The question: at which biaxial strain in the (010) plane does the mean nearest-neighbour distance of MoB (Cmcm) reach 2.0744 Å, within 0.0010 Å? We answer it with HSE06 calculations in the unnamed code. The available settings are -0.5, 0, +0.5 and +1 %. No other values can be run.

Starting at -0.5 % gives 2.0672 Å. The current result is too low. We know that stretching a crystal usually moves its atoms apart. So we move to 0 %. The result there is 2.0747 Å. This meets the target of 2.0744 Å. The search took two runs. For exactly 2.0744 Å, interpolation gives a setting of about -0.020 %.